Search among films with (10-10) faces for a target surface energy

The question is which of 12 films with (10-10) faces has a surface energy of 1.2 J/m², within 0.1 J/m². The surface energy is calculated with MACE-MPA-0 in MACE, one candidate at a time. Known values of the mean nearest-neighbour distance from earlier calculations are listed for all candidates.

```
candidate        crystal structure    film  mean nearest-neighbour distance (Å)
MgAlAu2(10-10)            P6_3/mmc   7.6 Å                                2.656
Cu3AuSn4(10-10)              P-3m1  11.0 Å                                2.634
InAs(10-10)               wurtzite  14.9 Å                                2.654
WC(10-10)                NiAs type   5.1 Å                                2.142
CsCaBr3(10-10)            P6_3/mmc  20.0 Å                                3.093
CdSe(10-10)               wurtzite  11.4 Å                                2.643
Cr2GaC(10-10)             P6_3/mmc   9.8 Å                                2.100
Y(10-10)                       hcp   9.3 Å                                3.458
LaZnPd2(10-10)            P6_3/mmc   3.8 Å                                2.629
CoSn(10-10)                 P6/mmm  10.7 Å                                2.549
TiCrAlC(10-10)               P-3m1   7.7 Å                                2.133
CoGe2(10-10)             CdI2 type  10.5 Å                                2.368
```

Earlier results for films with (10-10) faces show a trend. Those with a larger mean nearest-neighbour distance mostly have a lower surface energy. This guides the choice of candidates.

The first calculation is for TiCrAlC(10-10). The result is 2.7 J/m². Too high. The next pick is MgAlAu2(10-10), whose mean nearest-neighbour distance is larger, at 2.656 Å. It gives 1.1 J/m². The condition is fulfilled by this crystal. No further candidates are examined.